Aim: find the biaxial strain in its plane at which GaIn2Se4 (single layer) has a mean nearest-neighbour distance of 2.565 Å, within 0.002 Å. Method: PBEsol, run in GPAW. Calculations are limited to -1.5, 0, +1.5 and +3 %.

The first run, at +1.5 %, gives 2.578 Å. -1.5 % is tried next because the value so far is too high and stretching a crystal usually moves its atoms apart. The result is 2.562 Å.

The results at -1.5 % and +1.5 % bracket the target. At 0 %, between them, the value is 2.570 Å. The results for -1.5 % and 0 % lie on either side of 2.565 Å. These are adjacent settings, so there is nothing left to try, and neither is within the tolerance. Of the two, -1.5 % comes closer with 2.562 Å. Interpolating linearly gives about -0.9 % for the target.

Table of runs, in order of calculation.

| strain (%) | mean nearest-neighbour distance (Å) |
|---|---|
| 1.5 | 2.578 |
| -1.5 | 2.562 |
| 0 | 2.570 |